For PtTeSe (P3m1), which share of Te replaced by Sb gives a lattice parameter a of 3.9090 Å within 0.0004 Å? Calculations with PBEsol in VASP answer this. The run grid is fixed at 0, 11.11, 16.67 and 25 %. Points between these settings cannot be run.

At 11.11 %, the first calculation gives 3.9115 Å.

Too high. The direction is not yet known. A probe at 16.67 % gives 3.9091 Å.

The target was 3.9090 Å. This result is within the tolerance, so the search stops.